Adjusting the share of N replaced by C to set the lattice parameter a of TaMoN2 (P-3m1)

We seek the share of N replaced by C at which TaMoN2 (P-3m1) has a lattice parameter a of 2.914 Å, to within 0.002 Å, and determine it with PET-OMat-S calculations in UPET 0.3.1. Calculations are available only at the following settings: 0, 5.56, 12.5 and 25 %.

A first calculation at 0 % yields 2.880 Å. A value that is too low at the very edge of the range leaves only one side to search. Of the settings on that side, 5.56 % comes next. It gives 2.890 Å. The step was in the right direction but too short. A run further on, at 25 %, gives 2.914 Å. This is close enough to the target, and no further run is needed.